Pressure as a means of setting the minimum direct gap of WSiSn2O8 (R3m)

The aim is to identify the pressure for which WSiSn2O8 (R3m) exhibits a minimum direct gap of 1.936 eV within 0.007 eV. The calculations employ WC as implemented in SIESTA. In the present work, only the settings 0, 0.5, 1 and 2 GPa were accessible to calculation.

At 0 GPa, the first result is 1.869 eV. A result that is too low at the outermost setting leaves only one direction open. The subsequent run therefore used 1 GPa, for which the value was 1.913 eV. A linear estimate based on the last two runs places the target near 1.52 GPa. The closest available setting is 2 GPa, which yields 1.950 eV. No available setting meets the target of 1.936 eV within the tolerance. The adjacent settings 1 GPa and 2 GPa bracket it, and the nearer result is that of 2 GPa, namely 1.950 eV. A straight line between the two results would reach the target near 1.62 GPa.